### Dependence of the volume per atom of SiO2 (rutile) on strain along [001] under uniaxial stress, with a search for a set value

This section determines the strain along [001] under uniaxial stress at which the volume per atom of SiO2 (rutile) reaches 8.026 Å³, within 0.009 Å³. The answer is obtained from PBE calculations in VASP 6.6.1. The available runs are restricted to the settings -3, -1.5, 0, +1.5 and +3 %.

Starting at 0 %, the calculation returns 8.046 Å³.

As the current value is too high and stretching a crystal usually gives it more volume, the search moves to −3 %. The result there is 7.960 Å³.

The target is bracketed by the runs at −3 % and 0 %. The next run, at −1.5 %, gives 8.002 Å³.

Neither −1.5 % nor 0 %, which are neighbours among the available settings, gives a result within the tolerance, although the target of 8.026 Å³ lies between them. The nearest is 0 % with 8.046 Å³. Interpolating linearly, the target would be reached at about −0.7 %.

Listed in chronological order, the runs were as follows.

| strain (%) | volume per atom (Å³) |
|---|---|
| 0 | 8.046 |
| −3 | 7.960 |
| −1.5 | 8.002 |